Which of 9 crystals of space group R3m has a minimum direct gap of 2.83 eV, within 0.10 eV? The minimum direct gap is calculated for one candidate at a time, with G0W0@r2SCAN in VASP. The structures used here were obtained beforehand by relaxation with HSE06. The candidates are listed below together with their known mean atomic mass.

| candidate | mean atomic mass (u) |
|---|---|
| Ge2TeSe | 87.96 |
| CaAl4As4Se | 52.67 |
| MgAl4As4Se | 51.09 |
| Al4HgAs4Se | 68.72 |
| ZnAl4As4Se | 55.20 |
| Ga4CdSb4Se | 95.73 |
| GaBAsP | 46.61 |
| AlBN2 | 16.45 |
| SiC | 20.05 |

In the earlier results for crystals of space group R3m, the minimum direct gap was mostly smaller for crystals whose mean atomic mass is higher. This trend guided the order in which candidates were examined.

The first candidate is Al4HgAs4Se, and its minimum direct gap comes out as 2.04 eV. With the result too low, ZnAl4As4Se is taken next, as its mean atomic mass of 55.20 u is lower. It gives 2.74 eV. The target of 2.83 eV is met by ZnAl4As4Se, with 2.74 eV.